Biaxial strain in the (001) plane required for a target maximum zone-centre phonon frequency without LO shift in Si2GeSn (Pmm2)

The aim is the biaxial strain in the (001) plane at which Si2GeSn (Pmm2) has a maximum zone-centre phonon frequency without LO shift of 410.6 cm⁻¹, within 3.0 cm⁻¹. Runs with r2SCAN in VASP are used to find it. The available settings are limited to 0, +1.5, +3 and +4.5 %.

The first run, at 0 %, gives 450.7 cm⁻¹.
The starting setting lay at the limit of the range, and its value exceeded the target. All remaining candidates lay on one side of it. +1.5 % was tried next and gave 436.0 cm⁻¹.
A linear estimate from the last two results puts the target near +4.1 %. The closest setting is +4.5 %, which gives 404.8 cm⁻¹.
The target lies between the results at +1.5 % and +4.5 %, so the next run is at +3 %. It gives 420.7 cm⁻¹.
Settings +3 % and +4.5 % are neighbours, and the target of 410.6 cm⁻¹ lies between their results. Neither result falls within the tolerance. The closest is +4.5 %, with 404.8 cm⁻¹. A linear interpolation between the two reaches the target at about +4.0 %.